Among 15 crystals that contain germanium, we look for one whose maximum zone-centre phonon frequency without LO shift comes to 651 cm⁻¹, allowing 20 cm⁻¹. The maximum zone-centre phonon frequency without LO shift is obtained with MACE-MPA-0 in MACE, candidate by candidate. The table below lists the mean atomic mass of each candidate, which is already known.

```
candidate	mean atomic mass (u)
Hf4Ni7Ge6 (Im-3m)	92
CoPt5Si5Ge (Pm)	104
Ge5Sn2Pb3 (I-4m2)	122
SiGe5Sn4 (Imm2)	87
GePb (zinc blende)	140
RuMoSi2Ge2 (Amm2)	66
Ge3SnTeSe3 (P4/mmm)	88
HfGe2Sn (R3m)	111
SiGeO4 (F-43m)	27
CrFeSiGe (P2_1)	52
Ge2SnPb3C2 (Pmm2)	114
MgGeSe3 (R-3)	67
SrGe6N8 (Imm2)	42
TaWSi2Ge2 (C2/m)	94
HfTiGeO6 (Imm2)	44
```

Within crystals that contain germanium, earlier results show the maximum zone-centre phonon frequency without LO shift mostly falling as the mean atomic mass rises, so that a higher mean atomic mass points to a lower maximum zone-centre phonon frequency without LO shift. This guides the selection. The search starts with SrGe6N8. Its maximum zone-centre phonon frequency without LO shift is 771 cm⁻¹. The result lies above the target. The next candidate therefore has a higher mean atomic mass, namely RuMoSi2Ge2 at 66 u, and gives 309 cm⁻¹. Below the target as it is, this result calls for a crystal with a lower mean atomic mass. The choice falls on HfTiGeO6, with 44 u, which gives 649 cm⁻¹. This crystal is the one sought, and the search ends after three runs.